Ge (P6_3/mmc): the pressure required for a given density

The pressure at which the density of Ge (P6_3/mmc) reaches 5.415 g/cm³, within 0.020 g/cm³, was determined by calculations with PBEsol in Quantum ESPRESSO. Calculations are restricted to the settings 0, 1.5, 3 and 4.5 GPa, and no others can be run.

The search was started at 0 GPa, where 5.295 g/cm³ was obtained. The run so far gave a value that is too low, and pressure raises the density. This points towards 1.5 GPa, which was run next and gave 5.412 g/cm³. The target of 5.415 g/cm³ is met within the tolerance, so no further runs were needed.